Among 11 crystals with the cubic perovskite structure, we seek one whose minimum direct gap is 1.775 eV, to within 0.050 eV. Runs in FLEUR MaX-R8.1 with WC give the minimum direct gap candidate by candidate. The geometries are those relaxed beforehand with PBEsol. The mean atomic mass of every candidate is already known:

<table>
<tr><th>candidate</th><th>mean atomic mass (u)</th></tr>
<tr><td>TlSnF3</td><td>76</td></tr>
<tr><td>KMgF3</td><td>24</td></tr>
<tr><td>RbCdBr3</td><td>88</td></tr>
<tr><td>CsPbI3</td><td>144</td></tr>
<tr><td>BaLiH3</td><td>29</td></tr>
<tr><td>CsPbBr3</td><td>116</td></tr>
<tr><td>KSnF3</td><td>43</td></tr>
<tr><td>CsSnF3</td><td>62</td></tr>
<tr><td>TiGeO3</td><td>34</td></tr>
<tr><td>MgSnO3</td><td>38</td></tr>
<tr><td>CsSnBr3</td><td>98</td></tr>
</table>

Earlier results on crystals with the cubic perovskite structure guide the selection. Where the mean atomic mass is higher, the minimum direct gap is mostly smaller.

The candidate CsSnBr3 goes first and gives 0.194 eV.

The value is too low. Next comes CsSnF3, with a lower mean atomic mass of 62 u, and it gives 1.397 eV.

A straight line through the last two results puts the target at a mean atomic mass of about 51 u. Of the remaining candidates, KSnF3 comes closest (43 u) and gives 1.544 eV.

That is too low, so the next candidate has a lower mean atomic mass: MgSnO3, at 38 u. It gives 2.121 eV.

No candidate is left to try in the range that matters. The rule guiding the search, together with the results so far, puts the mean atomic mass of the wanted crystal between 38 u and 43 u. The closest value so far is 1.544 eV, for KSnF3. The search ends here.